For ZnAlGaO4 (Imma), the density depends on the biaxial strain in the (001) plane. We look for the setting that gives 5.33 g/cm³, within 0.01 g/cm³, using SevenNet-l3i5 in SevenNet. Runs can only be made at -2.4, -1.2, 0, +1.2 and +2.4 %.

A first calculation at 0 % gives 5.22 g/cm³. Here the result is too low. Since stretching a crystal usually lowers its density, we can tell where to look rather than guess. The next run uses -1.2 %, and it yields 5.27 g/cm³.

A linear estimate from the last two runs puts the target at about -2.6 %. The closest setting we can use is -2.4 %, and it gives 5.33 g/cm³. This is within the tolerance of the target, so the search ends after three runs.